Screening crystals of space group F-43m by density

The question is which of 10 crystals of space group F-43m comes within 0.2 g/cm³ of a density of 12.1 g/cm³. Calculations with PBEsol in VASP check one candidate at a time. Already known for each candidate is the mean atomic mass, listed here:

| candidate | mean atomic mass (u) |
|---|---|
| MgZnIr4O8 | 70 |
| EuCdCuPd | 109 |
| MgIn4CdO8 | 52 |
| TlAgGeF6 | 55 |
| KNaAlIn | 51 |
| LiTiAlPd | 47 |
| BaSrZrPdO6 | 52 |
| SrFeSnBiO6 | 57 |
| Ag2HgBi | 156 |
| Na2ZnGe | 46 |

For crystals of space group F-43m, earlier results link a higher mean atomic mass to a higher density in most cases. The search uses this to pick candidates. The first calculation treats LiTiAlPd and yields 5.5 g/cm³. The value is too low. Next comes EuCdCuPd, with a higher mean atomic mass of 109 u, and it gives 9.4 g/cm³. By a straight line through the last two results, the target lies near a mean atomic mass of 152 u. Closest among those left is Ag2HgBi with 156 u, and it gives 12.0 g/cm³. That is within the tolerance, so this crystal is the one sought. The search stops here.